Determining the strain along [010] under uniaxial stress that yields a target density in Hf5CN4 (C2/m)

The question considered here is which strain along [010] under uniaxial stress brings the density of Hf5CN4 (C2/m) to 13.499 g/cm³, to within 0.005 g/cm³. It is answered by calculations in VASP with PBE. Runs were possible at -1.5, -1, -0.5 and 0 % only, and the discussion below is confined to these settings.

As a starting point, the calculation at 0 % gives 13.463 g/cm³. At -1 %, the calculation gives 13.530 g/cm³. This setting was selected because the preceding value was too low and because stretching a crystal usually lowers its density. From the last two runs, a linear estimate gives about -0.54 %. Of the available settings, -0.5 % lies closest, and it yields 13.496 g/cm³. The result agrees with the target of 13.499 g/cm³ to within the tolerance, so no further runs are required.